The question addressed was which of 14 crystals that contain calcium attains a band gap of 3.243 eV, within 0.300 eV. The band gap was calculated successively for single candidates, using GLLB-SC with GPAW. All structures had been relaxed previously, using HSE06. For all candidates, the mean atomic mass was known beforehand. The values are given below.

\begin{tabular}{lr}
\hline
candidate & mean atomic mass (u) \\
\hline
CaTiO3 (I4/mcm) & 27.2 \\
Ca2SiSnP4 (I-4) & 43.9 \\
CaSi2O5 (C2/c) & 22.0 \\
CaSn2O5 (C2/c) & 44.7 \\
CaSnO3 (cubic perovskite) & 41.4 \\
SrCa2SbN (P4/mmm) & 60.7 \\
CaC2 (P4\_2/mnm) & 21.4 \\
Ca2SiO4 (I4/mmm) & 24.6 \\
CaCu2O2 (I4\_1/amd) & 39.8 \\
CaSe (CsCl type) & 59.5 \\
CaF2 (fluorite) & 26.0 \\
CaSiO3 (cubic perovskite) & 23.2 \\
SrCa2PN (P4/mmm) & 42.6 \\
Ca5Mg3C16 (Fmmm) & 19.4 \\
\hline
\end{tabular}

Among crystals that contain calcium, a higher mean atomic mass has mostly been found together with a smaller band gap in earlier results. The choice of the next candidate is guided by this.

A first calculation for SrCa2PN gave 1.948 eV.

A result below the target was obtained, so CaCu2O2 was selected, having a lower mean atomic mass of 39.8 u. The calculation gave 3.180 eV.

The target of 3.243 eV is thus met within the tolerance, and the search is concluded after two runs.